**Volume per atom of SrTe (rock salt) as a function of uniaxial strain along z**

The uniaxial strain along z at which SrTe (rock salt) attains a volume per atom of 35.65 Å³, within 0.07 Å³, is sought through calculations with PBEsol in the unnamed code. The computed data cover only the settings -3, -1.5, -1, -0.5, 0, +0.5, +1, +1.5, +2, +2.5 and +3 %.

At +2 % the result is 36.77 Å³. With the current value too high, the search moves to +1.5 %, because stretching a crystal usually gives it more volume. This setting gives 36.59 Å³. A straight line through the last two runs reaches the target at about -1.11 %, and the nearest available setting, -1 %, gives 35.69 Å³. This is within the tolerance of the target, and the search ends.